The goal is a change in volume per atom of -0.95 %, with a tolerance of 0.10 %, among 11 point defects in crystals that contain molybdenum. We work through them one by one with PET-OMat-S+D3(BJ) calculations in UPET. Earlier calculations give us the distance to the site's neighbours for each candidate. They are collected here:

```
candidate   crystal structure                                                                 defect  mean distance to neighbours (Å)
MoS2                 P6_3/mmc  Sc-doped, +0.75% biaxial strain in the (0001) plane, cell of 24 atoms                            2.474
Mo2TeSe3                 P3m1                                              V-doped, cell of 24 atoms                            2.574
W3MoTe2Se6               Pmm2                                             As-doped, cell of 24 atoms                            2.569
MoSe2                P6_3/mmc                                             Fe-doped, cell of 24 atoms                            2.446
WMo3TeS7                 P3m1                                             Sc-doped, cell of 36 atoms                            2.663
WMoSe4                  P-6m2                                             In-doped, cell of 24 atoms                            2.692
WMo3Se8                  Pmm2                                             Fe-doped, cell of 24 atoms                            2.456
WMo2Se3S3                  Cm                                             As-doped, cell of 27 atoms                            2.568
Mo4TeSeS6                P3m1                                             Cl-doped, cell of 36 atoms                            2.508
WMoSeS3                  P3m1                                              I-doped, cell of 24 atoms                            2.733
Mo4Se5S3                   Pm                                                                 20% As                            2.570
```

The choice is guided by earlier results for point defects in crystals that contain molybdenum, in which a larger distance to the site's neighbours mostly came with a larger change in volume per atom.

For the first run we take As-doped W3MoTe2Se6 and get -0.40 %. Too high. We go to a smaller distance to the site's neighbours and take Cl-doped Mo4TeSeS6, whose distance to the site's neighbours is 2.508 Å. That gives 0.30 %. The rule of thumb doesn't hold for Cl-doped Mo4TeSeS6: the result got further from the target, so other things matter besides the distance to the site's neighbours. We're over the target, so the next candidate should have a smaller distance to the site's neighbours. Fe-doped MoSe2 has 2.446 Å, and it comes out at -1.00 %. Since the result is within the tolerance of the target value, this is the crystal we wanted.